### Pressure as a control parameter for the density of Ba2N (R-3m)

This section determines the pressure at which the density of Ba2N (R-3m) equals 4.728 g/cm³ to within 0.020 g/cm³, using PBE calculations in VASP. Runs can be performed at 0, 0.5, 1 and 2 GPa and at no other settings.

The first run, at 0 GPa, gives 4.511 g/cm³. The current value is too low. It is known that pressure raises the density. The search therefore moves to 1 GPa, which yields 4.737 g/cm³. The target, 4.728 g/cm³, is thus reached within the tolerance after two runs.